**GaIn3Te2S2 (P3m1): the effective hole mass as a function of the biaxial strain in the (0001) plane**

The aim is to find the biaxial strain in the (0001) plane at which GaIn3Te2S2 (P3m1) has an effective hole mass of 0.386 mₑ, to within 0.005 mₑ. Each run uses r2SCAN in VASP. Prior to the calculations, each structure was relaxed using r2SCAN+D3(BJ). Calculations are available only at -0.75, 0, +0.75 and +1.5 %.

Starting at 0 %, the calculation returns 0.342 mₑ.

The result lies below the target. To learn which way to move, a second run is made at +1.5 %. It gives 0.295 mₑ.

The last two runs, joined by a straight line, meet the target near -1.40 %. Of the available settings, -0.75 % is closest. It gives 0.386 mₑ.

With the target at 0.386 mₑ, the result falls within the tolerance. The search therefore stops.